This record follows a search for the share of Zr replaced by Hf that brings the shear modulus of ZrN (rock salt) to 172 GPa, within 1 GPa. All runs used r2SCAN in VASP. Results can be looked up for the settings 0, 25, 50, 75 and 100 %, but not for any intermediate setting.

We start at 25 %, which gives 163 GPa. This value is too low. With only one run we cannot tell in which direction to move, so we try 75 % next and get 169 GPa. A linear estimate from the last two runs puts the target near 100 %. We use the closest available setting, 100 %, and get 172 GPa. With this result the target of 172 GPa is met, and the search ends.

The table below lists every run described above, in the order in which it was made.

| share replaced (%) | shear modulus (GPa) |
|---|---|
| 25 | 163 |
| 75 | 169 |
| 100 | 172 |